The task is to find the biaxial strain in the (001) plane giving BP (zinc blende) a volume per atom of 12.12 Å³, to within 0.03 Å³. Runs are done with PW91 in GPAW 26.7.0. At present, runs can be done only at 0, +0.8, +1.6 and +2.4 %.

We start at 0 % and obtain 11.76 Å³. It is known that stretching a crystal usually gives it more volume. With the value too low, the next setting is +1.6 %, and it gives 12.05 Å³. The last step went the right way but not far enough, so the next run is at +2.4 %, further on. It gives 12.20 Å³. Outcome: no suitable setting. The results for the neighbours +1.6 % and +2.4 % enclose 12.12 Å³, both outside the tolerance. +1.6 % is closest, giving 12.05 Å³. The line through both results meets the target at roughly +1.97 %.